Finding the biaxial strain in the (001) plane that gives CuAuSn8 (C222) a target mean nearest-neighbour distance

Here we search for the biaxial strain in the (001) plane that brings the mean nearest-neighbour distance of CuAuSn8 (C222) to 2.8306 Å within 0.0010 Å, using optB88-vdW in VASP 6.6.1. Only -1, -0.5, 0, +0.5 and +1 % can be chosen as settings for a run.

The first run, at 0 %, gives 2.8275 Å. At this point the value is too low. Recall that stretching a crystal usually moves its atoms apart. Following this, we move to +0.5 %, which gives 2.8325 Å. No available setting meets the target. The neighbouring settings 0 % and +0.5 % bracket 2.8306 Å, yet neither result is within the tolerance. We keep +0.5 % as the closest, with 2.8325 Å, and note that a straight line between the two results crosses 2.8306 Å at about +0.31 %.